Problem: find the strain along [0001] under uniaxial stress for which the calculated density of MnB2 (P6/mmm) lies within 0.01 g/cm³ of 5.83 g/cm³. Method: LDA, in the unnamed plane-wave code. Only the following settings are available for runs: -1.2, 0, +1.2 and +2.4 %.

A first calculation at 0 % yields 5.91 g/cm³.

At this stage the value is too high. Physics helps with the next step: stretching a crystal usually lowers its density. We therefore choose +1.2 %, which gives 5.87 g/cm³.

Drawing a straight line through the last two results, we expect the target near +2.4 %. We run at +2.4 %, the closest setting available, and obtain 5.83 g/cm³.

Since this is within the tolerance, the search is finished after three runs.